We look for a crystal with a volume per atom of 18.072 Å³, within 0.500 Å³, among 9 crystals of space group Pm, calculating one candidate after another with MACE-MPA-0 in MACE 0.3.16. Each candidate comes with a known mean atomic mass, listed here:

```
candidate     mean atomic mass (u)
Mg2Al2GaInO8                    30
Zn6TeSe3S2                      68
BaCaTi2O6                       37
Pt2Ru2Si3Ge                     94
Ni3PtSi4                        60
In3Cu2Ag5                      101
Si5Ge5C2                        44
AlIn3SbAs2P                     84
CuSiH2O4                        20
```

Among crystals of space group Pm, a higher mean atomic mass has usually gone hand in hand with a larger volume per atom. That pattern steers the search.

The search opens with Zn6TeSe3S2, and the result is 23.403 Å³. The last result is too high. Going to a lower mean atomic mass means Si5Ge5C2, with 44 u, and its result is 17.941 Å³. The search ends with Si5Ge5C2, which gives 17.941 Å³ and so meets the target, after two runs.